### InP (zinc blende): mean nearest-neighbour distance against biaxial strain in the (110) plane

Aim: find the biaxial strain in the (110) plane at which InP (zinc blende) has a mean nearest-neighbour distance of 2.5968 Å, within 0.0020 Å, using MACE-MPA-0 in MACE 0.3.16. Calculations can be done at -2, -1, 0, +1 and +2 % and at no other settings.

A first run at 0 % yields 2.5891 Å.

The current result is too low. This points to +1 %, because stretching a crystal usually moves its atoms apart, and the run at +1 % gives 2.5934 Å.

A straight line through the two latest runs hits the target at about +1.8 %. At +2 %, the nearest available setting, the result is 2.5979 Å.

This meets the target of 2.5968 Å within tolerance, and no further runs are needed.